A survey of crystals of four elements in pursuit of a target elastic constant C11

Which of 14 crystals of four elements has an elastic constant C11 of 99.05 GPa, within 3.00 GPa? The elastic constant C11 is calculated with GFN1-xTB in tblite, one candidate at a time. Previous calculations have established the mean nearest-neighbour distance of all the candidates, which are summarised in the table below.

\begin{tabular}{lr}
\hline
candidate & mean nearest-neighbour distance (Å) \\
\hline
In6As3P2N (P31m) & 2.4468 \\
Ga3InAsP3 (P3m1) & 2.4459 \\
Al2GaIn3P6 (P3m1) & 2.4710 \\
AlGa3SbP3 (P3m1) & 2.4334 \\
GaIn4As2P3 (R3m) & 2.5388 \\
Al2Ga5As6P (R3m) & 2.4552 \\
Al2InAsP4 (P3m1) & 2.4160 \\
AlGa4As4N (R3m) & 2.3355 \\
Al4As2PN (P-42m) & 2.1892 \\
Ga6BiPO14 (R3m) & 1.8117 \\
TaWMo2S8 (P3m1) & 2.4426 \\
Ga2InAsP2 (I-4m2) & 2.4533 \\
In4BiAsP2 (R3m) & 2.6503 \\
AlGaInAs3 (P3m1) & 2.4755 \\
\hline
\end{tabular}

Previous results for crystals of four elements reveal that the mean nearest-neighbour distance and the elastic constant C11 tend to move in opposite directions, those with a larger mean nearest-neighbour distance mostly having a lower elastic constant C11. This helps to narrow the search.

For GaIn4As2P3, the first crystal examined, the result is 91.60 GPa.

The last result lies below the target, which points to a crystal with a smaller mean nearest-neighbour distance. AlGaInAs3, at 2.4755 Å, produces 92.72 GPa.

A linear estimate from the last two results gives a mean nearest-neighbour distance of about 2.1177 Å. Al4As2PN is nearest among those left. Its mean nearest-neighbour distance is 2.1892 Å, and it gives 103.27 GPa.

The target should lie near a mean nearest-neighbour distance of 2.3037 Å, by a straight line through the last two results. AlGa4As4N has 2.3355 Å, the nearest value left. The calculation gives 106.35 GPa.

Contrary to expectation, AlGa4As4N lies further from the target. The mean nearest-neighbour distance alone does not decide the outcome, and the search goes on. Since the value is too high, the next candidate should have a larger mean nearest-neighbour distance. Al2InAsP4, with 2.4160 Å, gives 98.65 GPa.

That matches the target of 99.05 GPa, so this crystal is the one being looked for.